Using VASP with PBEsol, I determine at which biaxial strain in the (100) plane the maximum atomic spin moment of MnFeNiPt (Pmmm) is 2.72 μB, to within 0.01 μB. I can run the calculations only at the following settings: -1, 0, +1 and +2 %.

Run 1 is at +1 %. It gives 2.69 μB.
Too low so far. Since a single point does not tell me the direction, I run at 0 % as well and obtain 2.66 μB.
From a straight line through the last two results, I expect the target near +2.0 %. At +2 %, the nearest setting I can use, the result is 2.72 μB.
This is within the tolerance, so I stop here.